We look for the pressure at which the lattice parameter a of K5Br2N (P4/mmm) reaches 4.64 Å, within 0.01 Å, and answer this with PET-OMat-S calculations in UPET. At present the workflow accepts just the settings 0, 0.5, 1 and 2 GPa.

The first result is 4.87 Å, at 0 GPa. The last run leaves the value too high. It is known that pressure usually shortens the lattice parameters. Accordingly, the next run takes 1 GPa, giving 4.74 Å. By a linear estimate, the target lies at about 1.77 GPa. The run at 2 GPa, the nearest available setting, gives 4.64 Å. This is within the tolerance, so the search ends.